Matching a set product of resistivity and mean free path: survey of crystals with the fcc structure

Which of 11 crystals with the fcc structure has a product of resistivity and mean free path of 9.154 ×10⁻¹⁶ Ω m², within 0.200 ×10⁻¹⁶ Ω m²? Candidates are calculated one by one, using PBE in SIESTA.

Previous calculations provide the volume per atom for each candidate, as follows.

| candidate | volume per atom (Å³) |
|---|---|
| Ti | 17.47 |
| Pt | 15.65 |
| Zr | 23.35 |
| Au | 18.23 |
| Al | 16.39 |
| Ir | 14.54 |
| Cu | 11.84 |
| Y | 32.28 |
| Pb | 32.96 |
| La | 37.06 |
| Li | 19.70 |

Earlier results for crystals with the fcc structure show that those with a larger volume per atom mostly have a larger product of resistivity and mean free path. This guides the choice of candidates.

Au was calculated first and gives 8.747 ×10⁻¹⁶ Ω m². Next comes Li, chosen for its larger volume per atom of 19.70 Å³ because the last result was too low, and it yields 9.290 ×10⁻¹⁶ Ω m². This crystal meets the requirement, and no further candidates need checking.